### Screening crystals that contain gallium for a given volume per atom

Which of 12 crystals that contain gallium has a volume per atom of 30.2 Å³, within 0.7 Å³? Candidates are calculated one at a time with PBE in VASP 6.6.1.

The mean atomic mass of each candidate is already known and is listed below.

```json
[
  {"candidate": "AlGa2Sb3 (Cm)", "mean atomic mass (u)": 88.62},
  {"candidate": "Dy3GaNiS7 (P6_3)", "mean atomic mass (u)": 70.03},
  {"candidate": "Ga3As2P (Imm2)", "mean atomic mass (u)": 65.00},
  {"candidate": "GaBSb2 (P-4m2)", "mean atomic mass (u)": 81.01},
  {"candidate": "YGaO3 (R3c)", "mean atomic mass (u)": 41.33},
  {"candidate": "Y6GaNi2 (Immm)", "mean atomic mass (u)": 80.06},
  {"candidate": "GaInBiAs (Pmm2)", "mean atomic mass (u)": 117.11},
  {"candidate": "CaMn2Ga3 (Cmcm)", "mean atomic mass (u)": 59.85},
  {"candidate": "GaCuO2 (P6_3/mmc)", "mean atomic mass (u)": 41.32},
  {"candidate": "Rb6AlGaO6 (Cm)", "mean atomic mass (u)": 50.39},
  {"candidate": "Er2Ga9Co3 (Cmcm)", "mean atomic mass (u)": 81.34},
  {"candidate": "GaIn2BN4 (Pm)", "mean atomic mass (u)": 45.78}
]
```

For crystals that contain gallium, earlier results indicate that the volume per atom is mostly larger when the mean atomic mass is higher. This rule guided the next choice.

The search begins with CaMn2Ga3, which gives 18.2 Å³.

The result is too low, so a crystal with a higher mean atomic mass is chosen next: AlGa2Sb3, with 88.62 u. It gives 30.1 Å³.

This is the crystal being searched for, and the search ends after two runs.